TiRu (CsCl type): adjusting the pressure to reach a given Fermi velocity

Using ABINIT 10.8.3 and PBEsol, we look for the pressure at which the calculated Fermi velocity of TiRu (CsCl type) equals 7.558 ×10⁵ m/s, allowing a deviation of 0.020 ×10⁵ m/s. You are limited to the settings 0, 2.5, 5, 7.5 and 10 GPa, and no runs can be made at values in between.

We begin with a run at 0 GPa, which gives 7.338 ×10⁵ m/s. Run one took an extreme setting and fell short. Settings on one side are all that is left. Trying 5 GPa gives 7.496 ×10⁵ m/s.

A straight line through the last two runs reaches the target at about 7.0 GPa. The nearest available setting is 7.5 GPa, and it gives 7.569 ×10⁵ m/s. The result is within the accepted tolerance, so we can stop.